### Tuning the density of BaTiO3 (cubic perovskite) by strain along [111] under uniaxial stress

For BaTiO3 (cubic perovskite), the strain along [111] under uniaxial stress that gives a density of 5.900 g/cm³, within 0.007 g/cm³, is sought with PBE calculations in Quantum ESPRESSO 7.5. Available settings for runs: -1, 0, +1 and +2 %, and none in between.

At 0 %, the result is 5.959 g/cm³.

Because stretching a crystal usually lowers its density, a value that is too high points to +2 %. That setting gives 5.888 g/cm³.

The target lies between the results at 0 % and +2 %, so +1 % is next. It gives 5.923 g/cm³.

No available setting hits 5.900 g/cm³. The results for the neighbours +1 % and +2 % bracket it without either falling within tolerance. The best is +2 % at 5.888 g/cm³. Linear interpolation estimates about +1.7 %.